We look among 8 films with (100) faces that contain fluorine for one with an electron affinity of 4.19 eV, within 0.10 eV. The electron affinity is calculated with PBEsol in Quantum ESPRESSO 7.5, one candidate after another.

Earlier calculations provide the mean nearest-neighbour distance of every candidate. These values are collected in the following table.

```
candidate      crystal structure    film  mean nearest-neighbour distance (Å)
SrZnNF(100)               P4/nmm   7.3 Å                                2.154
YOF(100)                  P4/nmm   5.7 Å                                2.225
Cs2IF(100)                P4/mbm   8.7 Å                                3.025
AlFeF5(100)                 Immm   7.2 Å                                1.804
PdF4(100)                 I4_1md   6.6 Å                                1.895
Mg3Br4F2(100)             I4/mmm   3.9 Å                                2.237
NaMgF3(100)                 Pnma  11.0 Å                                2.012
SrBrF(100)                P4/nmm   6.3 Å                                2.653
```

For films with (100) faces that contain fluorine, earlier results indicate that the electron affinity is mostly smaller where the mean nearest-neighbour distance is larger. The choice of candidates follows this trend. The search opens with PdF4(100), which gives 8.74 eV. This is too high, so the next candidate should have a larger mean nearest-neighbour distance. We take Mg3Br4F2(100), with a mean nearest-neighbour distance of 2.237 Å, and obtain 4.14 eV. The result agrees with the target within the tolerance, so the search ends with this crystal.